Aim: find the biaxial strain in the (0001) plane at which InSe (P6_3/mmc) has a volume per atom of 28.240 Å³, within 0.090 Å³, using PBE+D3(BJ) in the unnamed code. We can run at -4.5, -3, -1.5 and 0 % only.

The search starts at -4.5 %, which gives 27.640 Å³. Because stretching a crystal usually gives it more volume, a value that is too low points to -3 % as the next setting. It gives 28.278 Å³. With this result inside the tolerance, the search is complete. An interpolation between runs gives about -3.09 % for exactly 28.240 Å³.